We now ask which of 8 crystals that contain tin has a formation energy of −2.16 eV/atom, within 0.07 eV/atom, calculating the formation energy for one candidate at a time with SevenNet-l3i5 in SevenNet 0.13.0. The following table summarises the mean nearest-neighbour distance for all candidates, as obtained in earlier calculations.

| candidate | structure | mean nearest-neighbour distance (Å) |
|---|---|---|
| SnPbBi2O6 | R-3 | 2.2016 |
| CuAg2Sn | Heusler | 2.8679 |
| HfSnO4 | C2/m | 2.0642 |
| ThPdSn | half-Heusler | 2.9466 |
| Hf2SiSnO8 | Pmmm | 1.9760 |
| Ba2SrSn3O9 | P4/mmm | 2.2457 |
| ZrHf2SnO8 | I-42m | 2.0434 |
| HfSiGeSnO8 | Imm2 | 1.8803 |

For crystals that contain tin, earlier results suggest that the mean nearest-neighbour distance and the formation energy tend to rise together: a larger mean nearest-neighbour distance mostly comes with a higher formation energy. This helps us choose among the candidates.

We start with ZrHf2SnO8, whose formation energy comes out as −2.96 eV/atom.

Since the value is too low, the search turns to a larger mean nearest-neighbour distance, choosing Ba2SrSn3O9 (2.2457 Å). It gives −2.18 eV/atom.

The result lies close enough to the target of −2.16 eV/atom, and this crystal is therefore the one sought.